At which thickness of a film with (110) faces does InAs (zinc blende) have a mean nearest-neighbour distance of 2.6659 Å? A deviation of up to 0.0010 Å is accepted. The search uses PBE calculations run in Quantum ESPRESSO 7.5. Runs are possible only at the following settings: 4.4, 8.7, 13.1 and 17.5 Å.

At 8.7 Å, the first run gives 2.6586 Å. This is below the target. A second point is needed to see the trend. It is taken at 13.1 Å and gives 2.6624 Å. The target is still ahead in the same direction. The run at 17.5 Å gives 2.6660 Å. This lies within the tolerance. The search ends after three runs.